The question here is which of 10 niobium vacancies in crystals that contain carbon has a defect formation energy of 4.915 eV, within 0.040 eV. The defect formation energy is calculated one candidate at a time with r2SCAN in the unnamed plane-wave code. The table below gives the maximum shift of a host atom of the candidates, as obtained in earlier calculations.

| candidate | crystal structure | defect | max. shift of a host atom (Å) |
|---|---|---|---|
| Nb2AlC | P6_3/mmc | Nb vacancy, cell of 31 atoms | 0.08 |
| Nb6BC3 | Amm2 | Nb vacancy (site 4 of 4), cell of 29 atoms | 0.60 |
| Nb3AlC2 | P6_3/mmc | Nb vacancy (3-fold site), cell of 47 atoms | 0.10 |
| Nb2AsC | P6_3/mmc | Nb vacancy, cell of 31 atoms | 0.09 |
| HfNbCN | R3m | Nb vacancy, cell of 27 atoms | 0.13 |
| Nb5C2N3 | Cm | Nb vacancy (site 5 of 5), cell of 29 atoms | 0.20 |
| Ta2NbC3 | P-3m1 | Nb vacancy, cell of 23 atoms | 0.12 |
| Ta3Nb2C5 | R-3m | Nb vacancy, cell of 39 atoms | 0.09 |
| Nb2C | CdI2 type | Nb vacancy, −1% biaxial strain in the (0001) plane, cell of 26 atoms | 0.06 |
| Nb4C3 | R-3m | Nb vacancy (3-fold site), cell of 27 atoms | 0.14 |

Among niobium vacancies in crystals that contain carbon, a larger maximum shift of a host atom has mostly gone together with a lower defect formation energy in earlier results. The search uses this as a guide. We start with the Nb vacancy in Nb2AsC, which gives 3.240 eV. Since the value is too low, the next candidate is the Nb vacancy in Nb2C, with a smaller maximum shift of a host atom of 0.06 Å. Its result is 4.937 eV. The search is complete after two runs, with this crystal as the result.